Which of these 8 crystals of space group P-4m2 reaches an effective hole mass of 0.39 mₑ (within 0.01 mₑ)? We check one candidate after another with HSE06 calculations in the unnamed code. Earlier calculations give the minimum direct gap for each candidate:

```
candidate,minimum direct gap (eV)
In3AgAs2Se2,0.48
Ga3CuAs2Se2,0.94
Al3AgAs2Se2,2.06
MgCdSe2,2.43
Sc3AgAs2Se2,2.30
LiGa3As2Se2,1.62
Zn2TeSe,1.98
Ga3AuAs2Se2,0.36
```

For crystals of space group P-4m2, earlier results suggest that the minimum direct gap and the effective hole mass tend to rise together: a larger minimum direct gap mostly means a larger effective hole mass. That guides which candidate to try.

The first candidate is Zn2TeSe, and its effective hole mass comes out as 0.27 mₑ. Since that falls short, we go for a larger minimum direct gap. Sc3AgAs2Se2, with a minimum direct gap of 2.30 eV, gives 1.02 mₑ. A straight line through the last two results puts the target at a minimum direct gap of about 2.03 eV. Of the candidates left, Al3AgAs2Se2 comes nearest (2.06 eV), and it gives 0.39 mₑ. The result falls inside the tolerance, so this crystal is the one we were after.